**Matching a required minimum direct gap within a set of crystals of space group C2/c that contain oxygen**

From 10 crystals of space group C2/c that contain oxygen, a crystal is to be identified whose minimum direct gap is 1.226 eV, within 0.200 eV. The minimum direct gap is obtained one candidate at a time from PBE calculations in Quantum ESPRESSO. For each candidate, the mean nearest-neighbour distance has already been calculated. The values are as follows.

```
candidate,mean nearest-neighbour distance (Å)
MgP2O6,1.5849
Zn3P2O8,1.6375
K2SiO3,1.9898
NaBiO2,2.2182
Al2SiO5,1.7979
Li2PbO2,1.9061
K2CO3,1.7904
Zn3As2O8,1.7741
K2GeO3,2.0671
LiBiO3,2.1063
```

Among crystals of space group C2/c that contain oxygen, the minimum direct gap has in earlier results mostly fallen as the mean nearest-neighbour distance rises, and the search is guided accordingly.

Starting with Zn3As2O8, the calculated minimum direct gap is 2.357 eV.

The value is too high. Taking K2SiO3 next, whose mean nearest-neighbour distance is 1.9898 Å and thus larger, gives 2.763 eV.

The result for K2SiO3 moved away from the target, contrary to the rule of thumb. The mean nearest-neighbour distance is therefore not all that determines the result. The search continues. As the value exceeds the target, the next candidate should have a larger mean nearest-neighbour distance. This is NaBiO2, at 2.2182 Å, which gives 1.194 eV.

The search is thus complete: this crystal meets the requirement within the tolerance.